Which of 13 films that contain arsenic has an ionisation energy of 4.921 eV, within 0.040 eV? We answer this by calculating one candidate at a time with WC in GPAW 26.7.0. We took the crystal structures from an earlier relaxation with PBE.

We begin from values obtained in earlier calculations. The band gap of each candidate is shown below.

```
candidate,crystal structure,film,band gap (eV)
Al2InSb2As(11-20),P3m1,6.6 Å,0.249
Ga5AsP4(010),Cm,3.9 Å,1.827
Al6As5P(10-10),P31m,6.0 Å,1.034
InAs(110),zinc blende,4.4 Å,1.534
Ga2AsP(11-20),R3m,4.0 Å,1.757
GaAs(110),zinc blende,12.2 Å,0.878
Al3AsP2(100),Imm2,11.8 Å,1.110
GaInAsN(11-20),R3m,3.8 Å,1.780
Ga2SbAs(11-20),R3m,8.5 Å,0.805
GaInBiAs(11-20),R3m,8.9 Å,0.492
GaInSbAs(11-20),R3m,8.8 Å,0.753
Ga3SbAsP(11-20),P3m1,8.2 Å,0.931
InBBiAs(11-20),R3m,8.3 Å,0.456
```

To guide the choice, we rely on a trend seen in earlier results for films that contain arsenic: where the band gap is larger, the ionisation energy is mostly higher as well.

Run 1: GaInSbAs(11-20), which gives 4.656 eV.

The value falls short of the target. A candidate with a larger band gap is Al3AsP2(100) (1.110 eV), and its result is 5.590 eV.

From a linear estimate through the two most recent results, the target should lie at a band gap of about 0.854 eV. The next candidate is GaAs(110), with 0.878 eV, and it gives 4.864 eV.

A straight line through the two latest points gives a band gap of about 0.896 eV. The nearest candidate left is Ga3SbAsP(11-20) (0.931 eV), which gives 4.916 eV.

That meets the target of 4.921 eV, so the search stops with this crystal.